At what biaxial strain in its plane does the ionisation energy of InBiBr6 (single layer) come to 7.114 eV, within 0.009 eV? This is settled by calculations with GPAW 26.7.0 using PBEsol. It should be kept in mind that the available settings are limited to 0, +1.2, +2.4 and +4.8 %.

The search begins at 0 %, where the result is 7.072 eV. A value that is too low at the very end of the range leaves only the settings on one side to be tried, and the search accordingly moved to +1.2 %, where the result was 7.120 eV. As this result falls within the tolerance around the target of 7.114 eV, the search stopped at this point. Exactly 7.114 eV would, by interpolation between the runs, be attained near +1.05 %.